Among 17 crystals with the wurtzite structure, one with a minimum optical phonon frequency of 277.7 cm⁻¹, to within 10.0 cm⁻¹, is sought. Each candidate is calculated in turn with r2SCAN in GPAW 26.7.0. Below is the volume per atom of each candidate, taken from earlier calculations.

| candidate | volume per atom (Å³) |
|---|---|
| SiC | 10.4 |
| ZnTe | 28.4 |
| GaP | 20.6 |
| MgTe | 33.8 |
| CdTe | 35.1 |
| BAs | 13.7 |
| BN | 5.9 |
| CdS | 25.3 |
| BP | 11.7 |
| GaSb | 28.7 |
| AlSb | 29.4 |
| MgSe | 26.3 |
| CdSe | 28.8 |
| HgTe | 35.6 |
| InP | 25.7 |
| LiI | 33.3 |
| MgS | 22.7 |

Earlier data on crystals with the wurtzite structure show that the minimum optical phonon frequency is mostly lower where the volume per atom is larger. This holds for crystals with the wurtzite structure and directs the search.

A first calculation for GaP yields 80.3 cm⁻¹. The target lies above this value, so BN, at a smaller volume per atom of 5.9 Å³, is calculated next: 486.8 cm⁻¹. Linear estimation places the target at a volume per atom near 13.5 Å³. Among the candidates left, BAs lies nearest, at 13.7 Å³, and its result is 138.8 cm⁻¹. By a straight line through the two latest results, the target lies near a volume per atom of 10.6 Å³. The nearest remaining candidate is SiC, with 10.4 Å³, which gives 271.4 cm⁻¹. This is the crystal that was looked for, and the search ends.